Here the candidates are 13 crystals that contain aluminium, and the target is a minimum direct gap of 2.76 eV within 0.20 eV. We compute it with HSE06 in VASP for one crystal at a time. The structures used here were not relaxed with the same method: they had been relaxed with PBEsol beforehand. The following table gives the known mean atomic mass of each candidate.

| candidate | mean atomic mass (u) |
|---|---|
| AlGa7As6P2 (R3) | 64.2 |
| AlIn3Cu4O8 (P2/m) | 47.1 |
| Al3InN4 (P3m1) | 31.5 |
| AlN (rock salt) | 20.5 |
| AlIn4As5 (I-4m2) | 86.1 |
| AlGaO3 (R-3c) | 28.9 |
| Al2GaN3 (P-3m1) | 27.6 |
| YScAl2O6 (P-3m1) | 28.4 |
| Li2AlRhO4 (P-3m1) | 26.0 |
| ScAlO3 (R3c) | 24.0 |
| Al4InP5 (R3m) | 37.8 |
| BaTiAl2O6 (P4/mmm) | 33.5 |
| YScAlN3 (Imm2) | 33.8 |

What we know from crystals that contain aluminium is that a higher mean atomic mass tends to come with a smaller minimum direct gap. The choice of candidates follows from this. The first calculation, for YScAlN3, gives 2.29 eV. With the value too low, the next choice is AlGaO3, which has a lower mean atomic mass of 28.9 u and gives 4.83 eV. Drawing a straight line through the last two results, we expect the target at a mean atomic mass of roughly 32.9 u. We take BaTiAl2O6 (33.5 u) and obtain 1.77 eV. A straight line through the last two results puts the target at a mean atomic mass of about 32.0 u. Of the crystals left, Al3InN4 comes nearest (31.5 u), and it gives 2.60 eV. The search ends here, since this is the crystal we wanted.